# Selecting, from crystals of space group Pmm2, a crystal of given net spin moment per atom

The question considered here is which of 12 crystals of space group Pmm2 reaches a net spin moment per atom of 0.98 μB to within 0.05 μB. Calculations in VASP with LAK address it, candidate by candidate. The calculations were performed on crystal structures that had first been relaxed with PBEsol. The following table lists the density of states near the Fermi level of the candidates, taken from earlier calculations.

```
candidate,DOS within 0.2 eV of the Fermi level (states/eV per atom)
TaRuPb2O6,0.205
VPb2AsO6,0.176
MnFeNi3Pd3,0.436
MnCoPdPt5,0.586
MnCoNi5Pd,0.740
Co3Ni2Cu3,0.599
VPb2SbO6,0.153
CoCu,0.647
Co3Ni2Pt3,0.825
MnFeNi3Pt3,0.352
Co3Ni2Pd3,0.721
VCuSeS,0.174
```

For crystals of space group Pmm2, previous results suggest that the density of states near the Fermi level and the net spin moment per atom tend to rise together: those with a higher density of states near the Fermi level mostly have a larger net spin moment per atom. This serves as a guide in the present search.

1. Starting with VPb2SbO6, the calculated net spin moment per atom is 0.10 μB.
2. The result is below the target, which points to a crystal with a higher density of states near the Fermi level. For Co3Ni2Cu3, with a density of states near the Fermi level of 0.599 states/eV per atom, the value obtained is 0.88 μB.
3. A linear estimate from the last two results puts the target near a density of states near the Fermi level of 0.656 states/eV per atom. The closest remaining candidate is CoCu (0.647 states/eV per atom), which yields 0.93 μB.

With this result, the crystal sought has been found, the target of 0.98 μB having been met after three runs.